# Mean nearest-neighbour distance of ScAlGa2N4 (P3m1) as a function of pressure

For ScAlGa2N4 (P3m1), the mean nearest-neighbour distance is to be brought to 1.9375 Å, within 0.0030 Å, by choice of pressure. Each run is a calculation with PBE in VASP. Admissible settings: 0, 4, 8 and 16 GPa. No intermediate values can be computed.

A first calculation at 16 GPa returns 1.9118 Å.

The current result is too low. It is known that pressure usually brings the atoms closer together. The search therefore moves to 4 GPa, which yields 1.9495 Å.

A straight line through the last two runs reaches the target at about 7.8 GPa. The nearest available setting is 8 GPa, which gives 1.9359 Å.

This meets the target 1.9375 Å within the tolerance. The search ends, having taken three runs.